## Matching a target density among crystals of two elements

This brief searches 8 crystals of two elements for one whose density is 15.940 g/cm³, to within 0.400 g/cm³. Each candidate is calculated in turn with r2SCAN, using VASP. The known values of the mean atomic mass for all candidates are as follows.

| candidate | mean atomic mass (u) |
|---|---|
| Ca3Ag8 (Im-3m) | 89.38 |
| Pd3Mo2 (Cmcm) | 102.23 |
| PbS2 (rutile) | 90.44 |
| SiGe7 (Cmm2) | 67.06 |
| CrB2 (P6/mmm) | 24.54 |
| ScAg2 (I4/mmm) | 86.90 |
| TaIr (P4/mmm) | 186.58 |
| MnSb (NiAs type) | 88.35 |

For crystals of two elements, earlier results suggest that the mean atomic mass and the density tend to rise together. Candidates with a higher mean atomic mass are therefore expected to have a higher density.

We start with SiGe7, which gives 4.973 g/cm³. To bring the value up, the search moves to a higher mean atomic mass. With 186.58 u, TaIr is chosen, and it gives 19.477 g/cm³. Since the value is too high, we turn to PbS2, with a lower mean atomic mass of 90.44 u. The result is 5.636 g/cm³. The result lies below the target. The next candidate therefore has a higher mean atomic mass: Pd3Mo2, at 102.23 u, which gives 11.320 g/cm³. No match was found. The expected mean atomic mass lies between 102.23 u and 186.58 u, based on the results collected and on the rule that steered the search. None of the candidates not yet tried falls inside this interval. The one that came closest was TaIr, with 19.477 g/cm³.